For CaMg2Sb2 (P-3m1), which share of Mg replaced by Cd gives a maximum zone-centre vibration frequency of 275.7 cm⁻¹, within 3.0 cm⁻¹? I find out by running PET-OMAD-S calculations in UPET 0.3.1. Runs are available at 0, 25, 50, 75 and 100 % and at no other setting.

At 0 %, the first result is 280.6 cm⁻¹.

My first run already used a setting at one end of the range, and its value came out too high. That leaves only settings on one side, so I try 50 % next. It gives 244.5 cm⁻¹.

With the target between the results at 0 % and 50 %, I go to 25 % next and obtain 266.9 cm⁻¹.

I have to stop without a setting that fits. 0 % and 25 % sit next to each other and bracket 275.7 cm⁻¹, but each result is outside the tolerance. Of the two, 0 % comes closest at 280.6 cm⁻¹. On a straight line between them, the target would be met at about 9 %.